The task is to find, among 12 crystals that contain lanthanum, a crystal whose effective electron mass is 0.63 mₑ to within 0.05 mₑ. I run PBEsol calculations in Quantum ESPRESSO for one candidate after another.

I start from the band gap of each candidate, known from earlier calculations:

| candidate | band gap (eV) |
|---|---|
| LaYAl2O6 (I-42m) | 3.62 |
| KLaTe2 (R-3m) | 1.48 |
| La2YAl3O9 (Cmmm) | 3.20 |
| LaScAl2O6 (Imm2) | 3.74 |
| LaYAl2O6 (Fm-3m) | 3.06 |
| LaSc5GaN7 (Cm) | 0.41 |
| LaYV2O8 (I-4m2) | 3.01 |
| La2TeS2 (I4/mmm) | 1.07 |
| LaYTa2O8 (P2) | 3.94 |
| LaYAl2O6 (P-3m1) | 3.48 |
| CsLaS2 (R-3m) | 2.35 |
| SrLaGaO4 (I4mm) | 3.27 |

Earlier results for crystals that contain lanthanum show that those with a larger band gap mostly have a larger effective electron mass. I use this to guide my choice. For LaYTa2O8, the first crystal I calculate, the result is 1.68 mₑ. Since the value is too high, I choose a crystal with a smaller band gap, namely KLaTe2 at 1.48 eV. Its result is 0.50 mₑ. Since the value is too low, I choose a crystal with a larger band gap, namely CsLaS2 at 2.35 eV. Its result is 0.56 mₑ. If I draw a straight line through the last two results, the target falls at a band gap of about 3.36 eV. The closest remaining candidate is SrLaGaO4, at 3.27 eV, and it yields 0.64 mₑ. This is the crystal I was looking for, so the search ends here.